**Screening of crystals that contain nitrogen for a target band gap**

It is to be found which of 14 crystals that contain nitrogen reaches a band gap of 0.59 eV to within 0.10 eV. For this, mTASK calculations in VASP are run on one candidate at a time. The structures used here had been relaxed beforehand with r2SCAN. The following table gives the mean atomic mass, already known, for each candidate.

| candidate | mean atomic mass (u) |
|---|---|
| HgSn2C3N6 (C2/m) | 46.51 |
| Cd2HgC3N6 (C2/m) | 45.46 |
| ZnMoN2 (P6_3/mmc) | 47.34 |
| ScAl2CNO (R-3m) | 23.49 |
| Nb3MoN4 (Pmm2) | 53.84 |
| Mg2HgC3N6 (C2/m) | 30.77 |
| Al4InSb4N (R3m) | 72.38 |
| CdCN2 (R-3m) | 38.11 |
| InN (wurtzite) | 64.41 |
| SiCN2 (Pmn2_1) | 17.03 |
| Sc2GaIn2N5 (R3m) | 45.93 |
| ZrNb3N4 (Pmm2) | 53.25 |
| CuBC4N4 (P-43m) | 17.84 |
| LuAl2CNO (R-3m) | 45.16 |

For crystals that contain nitrogen, it is known from earlier results that a higher mean atomic mass mostly goes with a smaller band gap. Candidates are chosen with this in mind. A first calculation was made for Nb3MoN4, giving 0.00 eV. Since the result was too low, HgSn2C3N6 was chosen next for its lower mean atomic mass of 46.51 u. A value of 2.69 eV was obtained. The linear estimate based on the last two results is a mean atomic mass of about 52.23 u. Since ZrNb3N4, with 53.25 u, comes nearest among the remaining candidates, it was chosen, and 0.00 eV was found. According to a straight line through the last two results, a mean atomic mass of about 51.77 u is needed. The nearest remaining candidate, ZnMoN2 (47.34 u), gave 0.61 eV. With this result, the crystal sought is identified, and the search is stopped.